Finding a suitable maximum gap near the Fermi level among tin-doped crystals

Among 13 tin-doped crystals, we search for one whose maximum gap near the Fermi level equals 1.52 eV to within 0.09 eV. Each candidate is calculated in turn with r2SCAN in VASP.

As a starting point, the following table gives the distance to the site's neighbours of each candidate, taken from earlier calculations.

```
candidate   crystal structure                      defect  mean distance to neighbours (Å)
Al3Sb2P                  Imm2  Sn-doped, cell of 30 atoms                           2.6491
GaAlN2                   P3m1  Sn-doped, cell of 32 atoms                           2.1094
Na3BiO4                  P2/c  Sn-doped, cell of 32 atoms                           2.0930
SiGe3                    P3m1  Sn-doped, cell of 36 atoms                           2.5775
Sc2Ga2InN5                R3m  Sn-doped, cell of 40 atoms                           2.1998
K2BaMgP2O8              P-3m1  Sn-doped, cell of 42 atoms                           1.9366
Si7Ge                    P3m1  Sn-doped, cell of 32 atoms                           2.5080
Al3GaSb3As                R3m  Sn-doped, cell of 32 atoms                           2.8193
Al5As3P2                I-4m2  Sn-doped, cell of 30 atoms                           2.6347
ZrCoSb           half-Heusler  Sn-doped, cell of 24 atoms                           2.6535
Al3In2AsP4                R3m  Sn-doped, cell of 40 atoms                           2.5346
YAlO3                     R32  Sn-doped, cell of 40 atoms                           2.2266
Mg2Si            antifluorite  Sn-doped, cell of 48 atoms                           2.8448
```

Within tin-doped crystals, earlier results link a larger distance to the site's neighbours to a smaller maximum gap near the Fermi level in most cases, which offers a guide for the search.

For Sn-doped Mg2Si, the first candidate, the calculated maximum gap near the Fermi level is 0.38 eV.

Since the value is too low, we move to a crystal with a smaller distance to the site's neighbours, namely Sn-doped Al3In2AsP4 at 2.5346 Å. Its result is 1.51 eV.

That crystal meets the target within the tolerance, so the search concludes here, having taken two runs.